Setting the electron affinity of Cd4Se3S (Cm) by variation of thickness of a film with (010) faces

Task: find the thickness of a film with (010) faces at which Cd4Se3S (Cm) has an electron affinity of 4.260 eV (tolerance 0.030 eV). Calculations are run with PBEsol in the unnamed plane-wave code. Calculations can be carried out at 4.3, 6.4, 8.5 and 10.6 Å and at no other settings.

Starting at 4.3 Å, a value of 3.747 eV is found.

The first run was made at an end of the available range and gave a value that was too low, so only settings on one side remain. 8.5 Å was run next and gave 4.267 eV.

The value is within the tolerance, and the search was stopped here, after two runs.